The task is to find, among 12 crystals of space group Pmm2, a crystal whose effective electron mass is 0.22 mₑ, with a tolerance of 0.02 mₑ. Each candidate is calculated in turn using r2SCAN in GPAW.

The table below lists the band gap of each candidate, taken from earlier calculations.

| candidate | band gap (eV) |
|---|---|
| ZrTiGe2O6 | 1.8 |
| CaSn2PbO6 | 2.2 |
| MgGeSeC | 0.5 |
| AlCuSeS | 1.5 |
| Ta3NbO10 | 2.2 |
| Zn4TeSe2S | 1.5 |
| Zn2Cd2TeSe2S | 1.1 |
| Ta2O5 | 2.5 |
| Pb2TeS | 0.8 |
| CsRb6Na5O12 | 1.8 |
| LaNbPb2O6 | 2.2 |
| CdPbSeS | 1.1 |

The choice is guided by earlier results for crystals of space group Pmm2, in which those with a larger band gap mostly have a larger effective electron mass as well. For the first candidate, CdPbSeS, the effective electron mass comes out at 0.45 mₑ. As the result lies above the target, the next choice is Pb2TeS, with a smaller band gap of 0.8 eV. It gives 0.22 mₑ. This is the crystal that was sought, so the search stops after two runs.